Which of the 11 silver-doped crystals has a change in volume per atom of -0.7 %, to within 0.1 %? The change in volume per atom is calculated for one candidate at a time with r2SCAN in the unnamed plane-wave code.

Earlier calculations give the following values of distance to the site's neighbours for the candidates.

| candidate | crystal structure | defect | mean distance to neighbours (Å) |
|---|---|---|---|
| ZnSnAs2 | I-42d | Ag-doped, cell of 32 atoms | 2.5424 |
| CuSn | NiAs type | Ag-doped, cell of 32 atoms | 2.7543 |
| MgGeO3 | R-3 | Ag-doped, cell of 40 atoms | 2.2379 |
| Cu2HgSiTe4 | I-42m | Ag-doped, cell of 40 atoms | 2.7768 |
| In | bcc | Ag-doped, cell of 32 atoms | 3.0465 |
| ZnCd2Te3 | Imm2 | Ag-doped, cell of 30 atoms | 2.7704 |
| CdGeAs2 | I-42d | Ag-doped, cell of 40 atoms | 2.5652 |
| MgZn5O6 | Cm | Ag-doped, cell of 36 atoms | 2.2150 |
| MgTa2O6 | P4_2/mnm | Ag-doped, cell of 36 atoms | 2.2374 |
| AlPt | P2_13 | Ag-doped, cell of 32 atoms | 2.6863 |
| ZnGa2S4 | P-42m | Ag-doped, cell of 28 atoms | 2.4743 |

For silver-doped crystals, earlier calculations indicate that a smaller change in volume per atom mostly accompanies a larger distance to the site's neighbours. The candidates are ranked accordingly.

First, Ag-doped ZnSnAs2 is calculated, giving 0.7 %. Since the value is too high, Ag-doped Cu2HgSiTe4 is tried next because of its larger distance to the site's neighbours of 2.7768 Å. Its result is -0.7 %. This crystal meets the target of -0.7 %, which concludes the search after two runs.